Target for Al2GaInN4 (P3m1): a minimum direct gap of 0.897 eV, within 0.010 eV. I vary the strain along [0001] under uniaxial stress and calculate each setting with PBE in CP2K. Runs are possible at 0, +1, +2 and +3 % only, so I have to work with those points.

Starting point: 0 %, giving 1.187 eV. The first run already sat at an end of the available settings and gave a value that is too high. Only one direction is left to try. I took +1 %, which gives 1.096 eV. Drawing a straight line through the last two results, I expect the target near +3.2 %. I run the closest setting, +3 %, and get 0.899 eV. That is inside the tolerance, and I need no further runs.